Using PET-OMAD-S in UPET, we look for the share of Se replaced by S at which the mean nearest-neighbour distance of GaInTeSe (single layer) equals 2.570 Å to within 0.002 Å. Keep in mind that calculations are available only at 0, 33.3, 66.7 and 100 %, so the answer has to be one of these settings.

Starting at 0 %, we find 2.621 Å. Result of the first run, at an extreme setting: too high. Settings on one side are therefore excluded, and 66.7 % is run next. It gives 2.575 Å. The last step went the right way but not far enough, so we go further, to 100 %. This gives 2.569 Å. This meets the target of 2.570 Å within the tolerance, so no further runs are needed. Interpolated between the runs we made, the setting for exactly 2.570 Å is about 94.5 %.

For reference, here are all the runs in the order they were carried out.

```
share replaced (%)	mean nearest-neighbour distance (Å)
0	2.621
66.7	2.575
100	2.569
```